The task is to find, among 9 crystals of space group P4/mmm, a crystal whose density is 2.5 g/cm³, to within 0.4 g/cm³. Each candidate is calculated in turn with r2SCAN in VASP.

The table below gives the known mean atomic mass of each candidate.

```
candidate  mean atomic mass (u)
MnPt                     125.01
TaSn                     149.83
RbBr                      82.69
HgTe                     164.09
Al3Au                     69.48
ZrTiN2                    41.78
MgSi                      26.20
La2In8Rh                 118.12
TaSb                     151.35
```

Among crystals of space group P4/mmm, earlier results show a general pattern: where the mean atomic mass is higher, the density is mostly higher as well. This helps guide the search.

The search starts with ZrTiN2, which gives 6.3 g/cm³. This is above the target. A lower mean atomic mass should help. MgSi has a mean atomic mass of 26.20 u, and its result is 2.6 g/cm³. With this result the search ends: this crystal is the one that was looked for.